Matching a required effective electron mass across crystals that contain zirconium

To determine which of 9 crystals that contain zirconium has an effective electron mass of 1.2 mₑ (tolerance 0.1 mₑ), successive r2SCAN calculations were performed in VASP 6.6.1, one candidate at a time.

Earlier calculations provide the minimum direct gap of each candidate. These are collected in the following table.

```
candidate          structure  minimum direct gap (eV)
ZrO2                    Pnma                    4.862
Ba2Zr3SnO9            P4/mmm                    3.556
ZrSiGe2O6               Pmm2                    2.660
MgZrO3      cubic perovskite                    1.766
ZrHf2TiO8                 P2                    3.468
Zr3GeO8                 Amm2                    3.355
Ba2ZrHfO6              Fm-3m                    3.912
PbZrO3                  I4/m                    2.760
Zr2Sn2SeS7                Cm                    0.605
```

Among crystals that contain zirconium, earlier results show that a larger minimum direct gap generally goes with a larger effective electron mass. This trend guided the choice of candidates.

MgZrO3 was calculated first, with an effective electron mass of 0.3 mₑ.

To raise the value, a candidate with a larger minimum direct gap was selected. ZrO2, with 4.862 eV, gave 1.2 mₑ.

As the value lies within the tolerance, this is the crystal sought, found after two runs.